**Locating the biaxial strain in the (100) plane at which ZnCd2Te2Se (Imm2) attains a given volume per atom**

For ZnCd2Te2Se (Imm2), the question is which biaxial strain in the (100) plane brings the volume per atom to 32.19 Å³, within 0.06 Å³. This is answered by calculations with PBE in VASP 6.6.1. Runs are limited to 0, +1, +2 and +3 %, and no intermediate settings are available.

Starting at 0 %, we obtain 31.79 Å³. So far the value is too low. It is known that stretching a crystal usually gives it more volume. The search therefore moves to +2 %, which gives 32.56 Å³. The last two results define a straight line that meets the target at about +1.0 %. At +1 %, the nearest setting available, the value is 32.17 Å³. This lies within the tolerance, and the search is complete after three runs in total.